Searching crystals of space group Pm-3m for a given maximum zone-centre phonon frequency without LO shift

The question addressed here is which of 14 crystals of space group Pm-3m reaches a maximum zone-centre phonon frequency without LO shift of 190.5 cm⁻¹, allowing a deviation of 20.0 cm⁻¹. Candidates were calculated singly with PET-MAD-S 1.6 in UPET.

For each candidate, the volume per atom has already been calculated. These values are collected below.

| candidate | volume per atom (Å³) |
|---|---|
| V4N | 11.96 |
| La3ScC | 29.35 |
| BaB6 | 11.12 |
| V4P | 15.70 |
| Ca3SiO | 20.66 |
| Y3GaP4 | 22.18 |
| Lu3TlC | 21.36 |
| Ti3TaC4 | 10.47 |
| Sc3AlN4 | 10.65 |
| Ag4Br3Cl | 23.62 |
| Mg3BiH3 | 21.71 |
| Ca3TeC | 24.90 |
| Al3InSe4 | 21.29 |
| Ba3CdF8 | 17.95 |

In earlier results for crystals of space group Pm-3m, crystals with a larger volume per atom have mostly shown a lower maximum zone-centre phonon frequency without LO shift. This observation is used to choose among the candidates. The first candidate is Y3GaP4, whose maximum zone-centre phonon frequency without LO shift comes out as 290.4 cm⁻¹. The next candidate is Ca3TeC, selected for its larger volume per atom of 24.90 Å³, since the previous value was too high. Its result is 363.2 cm⁻¹. Contrary to the rule of thumb, the result for Ca3TeC moved away from the target, so the volume per atom is evidently not the only factor. The search continues. As the result exceeds the target, the search moves to a larger volume per atom. The next candidate, La3ScC (29.35 Å³), yields 171.5 cm⁻¹. The result falls within the tolerance, so this crystal is the one that was looked for, and the search ends after three runs.